### Single layers: looking for a chosen electron affinity

The aim is a crystal with an electron affinity of 3.7 eV, within 0.1 eV, chosen from 10 single layers. Candidates are calculated one by one with LDA in Quantum ESPRESSO 7.5. Before these calculations, the structures had been relaxed with another method, namely r2SCAN+rVV10. I start from the band gap of the candidates, which is known from earlier calculations:

```
candidate  band gap (eV)
SnSb2Te4           0.574
B2O3               5.161
BN                 4.575
Ge2TeSe            0.898
WTe2               1.051
Ge2Sb2S5           0.572
CrBr3              1.312
GeS                1.569
PbO                2.324
Ge2Sb2Se5          0.511
```

I rely on a pattern seen earlier for single layers: those with a larger band gap mostly show a smaller electron affinity.

The first candidate is Ge2Sb2S5. It gives 5.1 eV. That is too high, so I turn to a crystal with a larger band gap: PbO, at 2.324 eV. It gives 2.6 eV. A straight line through the last two results puts the target at a band gap of about 1.553 eV. Of the crystals left, GeS comes nearest, at 1.569 eV, and it gives 3.7 eV. This is close enough to the target of 3.7 eV, so I stop here with this crystal after three runs.